# Strain along [100] under uniaxial stress and the band gap of LaTaO4 (Cmc2_1)

The aim was to find the strain along [100] under uniaxial stress at which the band gap of LaTaO4 (Cmc2_1) reached 4.592 eV, within 0.030 eV. Each run was an HSE06 calculation in VASP. The structures used here had first been relaxed with r2SCAN. The calculations could be set up only at the following settings: -3, -1.5, 0, +1.5 and +3 %.

The first calculation was done at 0 % and gave 4.873 eV. The value exceeded the target, and one run alone gave no direction. A run at +3 % followed and gave 4.603 eV. That value was close enough to 4.592 eV, and the search stopped there, having taken two runs.